Screening crystals of space group P6_3mc by density of states near the Fermi level

Our aim is a crystal with a density of states near the Fermi level of 0.433 states/eV per atom, within 0.010 states/eV per atom, among 8 crystals of space group P6_3mc. We calculate candidates one after the other with PBE in SIESTA.

The candidates and their mean nearest-neighbour distances, known from earlier calculations, appear in the table.

```
candidate  mean nearest-neighbour distance (Å)
MgAuSn                                   2.807
YAuSn                                    2.890
CuS                                      2.270
MoC                                      2.058
MgIn2SbP                                 2.801
NbSiC2                                   1.976
AuGeN                                    2.243
SiPb3                                    2.809
```

Earlier results for crystals of space group P6_3mc show that those with a larger mean nearest-neighbour distance mostly have a lower density of states near the Fermi level, and this guides the choice.

For AuGeN, the first candidate, we get 0.146 states/eV per atom.

Too low. We therefore turn to NbSiC2, whose mean nearest-neighbour distance is smaller at 1.976 Å, and obtain 0.432 states/eV per atom.

The result for NbSiC2, 0.432 states/eV per atom, meets the target of 0.433 states/eV per atom, so we stop here.